Which of 10 crystals of space group P3m1 has a volume per atom of 20.9 Å³, within 0.4 Å³? The volume per atom is calculated with PBE in GPAW, one candidate at a time. The known mean atomic mass of the candidates is as follows.

| candidate | mean atomic mass (u) |
|---|---|
| Al4SbPN2 | 36 |
| GaB2Sb3 | 76 |
| Zn4SeS3 | 55 |
| SiC3O8 | 16 |
| Si5Ge3SnC3 | 43 |
| CrMoC | 53 |
| Si2Sn | 58 |
| ZnCd2S3 | 64 |
| KNa3Au8 | 140 |
| K3NaHg8 | 145 |

The choice follows a trend seen in earlier results for crystals of space group P3m1. Those with a higher mean atomic mass mostly have a larger volume per atom. The first candidate is ZnCd2S3. Its volume per atom comes out at 23.9 Å³. Since the result is too high, Si5Ge3SnC3 comes next. Its mean atomic mass of 43 u is lower. The calculation gives 16.8 Å³. A straight line through the last two results puts the target at a mean atomic mass of about 55 u. Of the crystals left, Zn4SeS3 comes nearest, with 55 u. It gives 20.9 Å³. This crystal meets the target of 20.9 Å³. No more candidates need testing.